I want to know at which pressure the band gap of CsBr (rock salt) reaches 4.49 eV, within 0.01 eV. I answer this with PBEsol calculations in FLEUR. The available runs cover 0, 1, 2 and 3 GPa and nothing in between.

The run at 0 GPa comes out at 4.34 eV.

My first run used a setting at one end of the available range, and the value came out too low. That left only the settings on one side. I ran 1 GPa next, and it gave 4.48 eV. That is close enough, so no further runs were needed.